**BaTiO3 (R3m): setting the minimum direct gap by means of biaxial strain in the (0001) plane**

Calculations with PBE in PySCF are carried out at several settings of biaxial strain in the (0001) plane in order to determine where the minimum direct gap of BaTiO3 (R3m) reaches 2.68 eV, within 0.02 eV. Prior to these calculations, all structures were relaxed with PBEsol. Calculations are available only at the following settings: 0, +1.5, +3 and +4.5 %.

The first run, at +3 %, gives 2.98 eV. This is too high. Since a single run does not show in which direction to move, a second run is made at +4.5 %, giving 3.08 eV.

Since the previous step led away from the target, the setting is moved to the other side, to 0 %, where the result is 2.67 eV. This result is within the tolerance, and the search ends after three runs. The setting at which the value would equal 2.68 eV exactly is, by interpolation, about +0.10 %.